## Looking through crystals that contain potassium for a target density

We look for a crystal among 8 crystals that contain potassium whose density is 3.09 g/cm³, within 0.10 g/cm³. The density is calculated with PBE, using the unnamed code, for one candidate after the other.

We already have the mean atomic mass for all candidates, as listed below.

| candidate | structure | mean atomic mass (u) |
|---|---|---|
| K3TeH | P6mm | 49.18 |
| KI | Cmcm | 83.00 |
| KAl2 | rutile | 31.02 |
| KF | R-3m | 29.05 |
| K3Zn2 | P6/mmm | 49.61 |
| KSb2O5 | P6/mmm | 45.33 |
| K3W2 | R-3m | 96.99 |
| KTe6Br | P6/mmm | 110.58 |

In earlier results for crystals that contain potassium, the mean atomic mass and the density mostly rise together, so a higher mean atomic mass points to a higher density. This guides the choice.

First, we calculate KAl2. The result is 1.16 g/cm³. The value falls short of the target, so we go to a higher mean atomic mass. For KI (mean atomic mass 83.00 u), the result is 2.97 g/cm³. Too low. The next choice is K3W2, with a higher mean atomic mass of 96.99 u, and it yields 3.98 g/cm³. After three runs, the search ends without a match. From the results so far and the rule that guided the search, the crystal we are looking for should have a mean atomic mass between 83.00 u and 96.99 u. However, none of the untried candidates falls in that range. The closest result was that of KI, at 2.97 g/cm³.